A survey of crystals that contain mercury for a chosen density of states near the Fermi level

Which of 14 crystals that contain mercury has a density of states near the Fermi level of 0.211 states/eV per atom, within 0.020 states/eV per atom? The density of states near the Fermi level is determined for one candidate at a time with FLEUR MaX-R8.1 using LDA. Before these calculations, all structures were relaxed using r2SCAN. The following table records the mean atomic mass, already known for every candidate.

<table>
<tr><th>candidate</th><th>structure</th><th>mean atomic mass (u)</th></tr>
<tr><td>HgPb2H6</td><td>I4/mmm</td><td>69.0</td></tr>
<tr><td>Li4NiHg2Sn</td><td>R3m</td><td>75.8</td></tr>
<tr><td>CaHg2</td><td>P6/mmm</td><td>147.1</td></tr>
<tr><td>Hg3P2</td><td>Pn-3m</td><td>132.7</td></tr>
<tr><td>HgSe</td><td>rock salt</td><td>139.8</td></tr>
<tr><td>YHg2</td><td>P6/mmm</td><td>163.4</td></tr>
<tr><td>HgPbTe2</td><td>R-3m</td><td>165.7</td></tr>
<tr><td>Hg3SnTe2Se2</td><td>Pmmm</td><td>141.7</td></tr>
<tr><td>La2Hg3Pt3</td><td>Amm2</td><td>183.1</td></tr>
<tr><td>AlHg2</td><td>I4/mmm</td><td>142.7</td></tr>
<tr><td>LaHg2</td><td>P6/mmm</td><td>180.0</td></tr>
<tr><td>CaHgBiF</td><td>P4/nmm</td><td>117.2</td></tr>
<tr><td>Hg2SnTe2Se</td><td>P-3m1</td><td>142.3</td></tr>
<tr><td>HgS</td><td>rock salt</td><td>116.3</td></tr>
</table>

Since earlier results for crystals that contain mercury show that those with a higher mean atomic mass mostly have a higher density of states near the Fermi level, the mean atomic mass of each candidate offered a guide to where its density of states near the Fermi level would lie.

The search starts with YHg2, for which the calculation gives 0.636 states/eV per atom. Because the last value is too high, HgPb2H6 is chosen next for its lower mean atomic mass of 69.0 u, yielding 0.206 states/eV per atom. The crystal thus satisfies the requirement, and the search concluded after two runs.